### SiO2 (rutile): choosing the biaxial strain in the (001) plane to reach a target minimum direct gap

The question here is at which biaxial strain in the (001) plane the minimum direct gap of SiO2 (rutile) reaches 6.685 eV, within 0.020 eV. We answer it with r2SCAN calculations in the unnamed plane-wave code. Keep in mind that calculations can be run only at -1.5, -1, -0.5 and 0 %, so the answer has to be one of these settings.

The first run, at 0 %, gives 6.539 eV. Since the first run, at the very edge of the range, fell short of the target, the search could only move one way. The run at -1 % followed and returned 6.719 eV. With the target between the values at -1 % and 0 %, we choose -0.5 % next and obtain 6.628 eV. Neither -1 % nor -0.5 % gives a result within the tolerance, although the target of 6.685 eV lies between them and they are adjacent among the available settings. The closer of the two is -1 %, with 6.719 eV. Drawing a straight line between their results gives an estimate of about -0.81 % for the target.